Target: a density of 8.49 g/cm³ for ZnCu (CsCl type), within 0.02 g/cm³. The setting to vary is the biaxial strain in the (111) plane. All runs use PBEsol in Quantum ESPRESSO 7.5. Settings are fixed in advance. They are -1, 0, +1 and +2 %, and runs are possible at these only.

A first calculation at 0 % gives 8.72 g/cm³. The value so far is too high. It is known that stretching a crystal usually lowers its density. The next setting is therefore +1 %. It gives 8.61 g/cm³.

The last two runs suggest, on a straight line, a setting of about +2.1 %. The nearest available one is +2 %. At +2 %, the value is 8.48 g/cm³. This lies within the tolerance. The search took three runs.

Below is the full list of runs. The rows follow the order of the calculations.

| strain (%) | density (g/cm³) |
|---|---|
| 0 | 8.72 |
| 1 | 8.61 |
| 2 | 8.48 |